This entry searches 10 films that contain arsenic for one with an ionisation energy of 5.49 eV, within 0.02 eV. Each candidate is calculated in turn with HSE06@PBE in GPAW. All calculations start from structures that had already been relaxed with PBEsol. For each candidate, the band gap is known from earlier calculations:

```
candidate,crystal structure,film,band gap (eV)
Al5As2P3(010),Imm2,9.8 Å,1.6
AlGa2In3As3P3(010),Cm,6.1 Å,1.0
In3AsP2(11-20),P3m1,4.2 Å,2.3
Al4GaAs5(010),Imm2,10.1 Å,1.4
Al3Ga2As2P3(010),Cm,7.8 Å,1.9
Ga3SbAs2(010),Cc,10.7 Å,1.4
Al2In3As2P3(010),Cm,6.1 Å,1.1
Ga3As2P(100),Imm2,5.9 Å,0.8
AlGa2As2P(11-20),P3m1,4.0 Å,2.5
Al2GaAs2P(100),Imm2,9.9 Å,1.4
```

Earlier results for films that contain arsenic show that those with a larger band gap mostly have a higher ionisation energy, which helps guide the choice.

The first crystal calculated is Al2GaAs2P(100). Its ionisation energy is 5.69 eV. That is too high, so the next candidate has a smaller band gap: AlGa2In3As3P3(010), with 1.0 eV. It gives 5.58 eV. To bring the value down, a crystal with a smaller band gap is needed. Ga3As2P(100), with a band gap of 0.8 eV, gives 5.49 eV. That is close enough to 5.49 eV, which makes this the crystal the search was after.